Searching crystals that contain indium for a given Debye temperature

Using PET-MAD-S 1.6 in UPET 0.3.1, I calculate the Debye temperature of one candidate at a time until one of 14 crystals that contain indium reaches 272.3 K, within 7.0 K.

I do not need to calculate the mean atomic mass. It is known for all candidates and listed here.

```
candidate	structure	mean atomic mass (u)
InAlSb2	R3m	96.3
In2SbAs	R3m	106.6
GaIn2Sb2N	P3m1	92.8
GaInBiP	P3m1	106.1
In4AsP3	Cm	78.4
Ga2InN3	Immm	49.4
LiY2Zn8In	Pmmm	68.6
AlGa3In2Sb6	P3m1	99.7
In6Sb3As2P	Cm	102.9
La4MgIn3Ag8	Pm-3m	111.7
GaInP2	Cm	61.6
AlInSbN	P3m1	69.4
GaInP2	P3m1	61.6
ScInTe2	R-3m	103.7
```

Within crystals that contain indium, the earlier data show that a higher mean atomic mass usually means a lower Debye temperature. This guides which crystal I look at next.

First I calculate GaInP2 (P3m1), which gives 341.2 K. Since the value is too high, I choose a crystal with a higher mean atomic mass, namely In4AsP3 at 78.4 u. Its result is 270.6 K. This crystal meets the requirement, so no further candidates need to be checked.